The pressure is varied until the lattice parameter b of Mg2SiSnN4 (C2), calculated with MACE-MPA-0+D3(BJ) in MACE, lies within 0.01 Å of 4.60 Å. The choice is limited to 0, 4, 8, 12 and 16 GPa, since runs are possible only there.

The first run, at 0 GPa, gives 4.70 Å. So far the result is too high, and pressure usually shortens the lattice parameters. The search therefore continues with 8 GPa, giving 4.63 Å. Through the last two results, a straight line meets the target at about 11.4 GPa, so the next run is at 12 GPa. It gives 4.60 Å. This is within the tolerance, so the search ends after three runs.